This section finds the shear strain between [010] and [100] giving Cs2Pb2BrCl5 (Cmmm) a band gap of 1.922 eV, within 0.005 eV, using PW91 calculations in VASP. The calculations use structures previously relaxed with PBEsol. No runs are provided outside the set 0, +1.5, +3 and +4.5 %.

Starting value: 1.982 eV at 0 %. +1.5 % is run second. The first run used an extreme setting and gave too high a value, which leaves only settings on one side. The value for +1.5 % is 1.958 eV. The value moved toward the target but did not reach it, so +3 % is tried next. It gives 1.919 eV. This is within the tolerance, and the search ends.